We require a crystal, from 10 crystals that contain lithium, whose band gap is 5.0 eV (tolerance 0.1 eV). Each candidate is calculated in turn with the unnamed code at the PBEsol level. Each candidate's mean atomic mass is known in advance, as shown here.

```json
[
  {"candidate": "LiBiTeO6", "structure": "Imma", "mean atomic mass (u)": 49},
  {"candidate": "LiCuAg2Se2", "structure": "P-6m2", "mean atomic mass (u)": 74},
  {"candidate": "NaLiTe2", "structure": "P6_3/mmc", "mean atomic mass (u)": 71},
  {"candidate": "Li3Sb", "structure": "I4/mmm", "mean atomic mass (u)": 36},
  {"candidate": "LiGaO2", "structure": "P4_12_12", "mean atomic mass (u)": 27},
  {"candidate": "LiIn2", "structure": "CdI2 type", "mean atomic mass (u)": 79},
  {"candidate": "NaLiGa2Se4", "structure": "C222_1", "mean atomic mass (u)": 61},
  {"candidate": "LiCoNiGe", "structure": "F-43m", "mean atomic mass (u)": 49},
  {"candidate": "LiYO2", "structure": "P6_3/mmc", "mean atomic mass (u)": 32},
  {"candidate": "LiAlO2", "structure": "I-42d", "mean atomic mass (u)": 16}
]
```

For crystals that contain lithium, previous results indicate that the band gap is mostly smaller where the mean atomic mass is higher. The choice of the next candidate follows this trend. We began with NaLiTe2, which gives 0.0 eV. Next comes LiAlO2, chosen for its lower mean atomic mass of 16 u because the last result was too low, and it yields 5.0 eV. This is the crystal sought, and the search ends after two runs.